Searching among crystals of space group R-3c for a target volume per atom

To find a crystal with a volume per atom of 14.424 Å³, within 0.600 Å³, among 14 crystals of space group R-3c, the candidates are calculated successively with PBE in the unnamed code.

Known values of the mean atomic mass for all candidates are collected in the table below.

\begin{tabular}{lr}
\hline
candidate & mean atomic mass (u) \\
\hline
Ga2As3 & 72.8 \\
Cd2H3 & 45.6 \\
Fe2O3 & 31.9 \\
Be2S3 & 22.8 \\
Si3C2 & 21.7 \\
Be2B3 & 10.1 \\
Mg2H3 & 10.3 \\
Be2Cl3 & 24.9 \\
MgGeSe3 & 66.8 \\
Nb2H3 & 37.8 \\
Na3I2 & 64.6 \\
PtMo3Ge & 111.1 \\
Mo3P2 & 70.0 \\
Sn2F3 & 58.9 \\
\hline
\end{tabular}

Previous results for crystals of space group R-3c indicate that the volume per atom is mostly larger where the mean atomic mass is higher. This relation informs the selection. The first candidate is Si3C2, for which the volume per atom comes out as 11.055 Å³. Being too low, this value points to a crystal with a higher mean atomic mass. Fe2O3, with 31.9 u, is calculated next and gives 8.751 Å³. For Fe2O3, the value departs from the target rather than approaching it. This shows that the mean atomic mass is not all that matters, and further candidates are considered. Being too low, this value points to a crystal with a higher mean atomic mass. Cd2H3, with 45.6 u, is calculated next and gives 14.589 Å³. This crystal thus satisfies the criterion, and the search ends here.